Among 15 crystals of space group P4/mmm that contain nitrogen, one with a density of states near the Fermi level of 0.36 states/eV per atom is wanted, to within 0.02 states/eV per atom. The density of states near the Fermi level is obtained for each candidate in turn with LDA, using GPAW 26.7.0.

Earlier calculations provide the volume per atom of every candidate, as listed in the following table.

| candidate | volume per atom (Å³) |
|---|---|
| ZrTiCN | 10.731 |
| HfTiCN | 10.557 |
| TiMoCN | 9.557 |
| HfNbN2 | 10.684 |
| TaMoCN | 10.175 |
| Cd3BN3 | 12.700 |
| HfMoN2 | 10.413 |
| ZrTiN2 | 10.418 |
| ZrTaCN | 11.098 |
| TiAlCN | 9.082 |
| TiVCN | 8.912 |
| TiCrCN | 8.806 |
| HfGeN2 | 11.319 |
| TiTaCN | 9.995 |
| ZrHfN2 | 11.305 |

Previous work on crystals of space group P4/mmm that contain nitrogen shows that a larger volume per atom usually goes with a lower density of states near the Fermi level. Within crystals of space group P4/mmm that contain nitrogen, this serves as a guide when choosing which candidate to calculate.

1. The search starts with TaMoCN, which gives 0.59 states/eV per atom.
2. Too high, so the search moves to a larger volume per atom. HfGeN2, at 11.319 Å³, yields 0.37 states/eV per atom.

HfGeN2 meets the target with 0.37 states/eV per atom.